The aim is to find the strain along [100] under uniaxial stress at which Si2GeO6 (C222) has a uniaxial stress of 1.2 GPa, to within 0.1 GPa. The runs use PBEsol in the unnamed code. Calculations can be done at -1, -0.5, +0.5 and +1 % and at no other setting.

Run one is at −1 % and yields −1.2 GPa. We are too low at the moment. Since more stretching needs more tensile stress, +0.5 % is the sensible next step. It comes out at 0.6 GPa.

The linear estimate from the last two runs is about +1.00 %. The closest available setting is +1 %, and it gives 1.2 GPa. That matches 1.2 GPa within the tolerance, so no more runs are needed.

All runs described above, in the order they were made:

```
strain (%),uniaxial stress (GPa)
-1,-1.2
0.5,0.6
1,1.2
```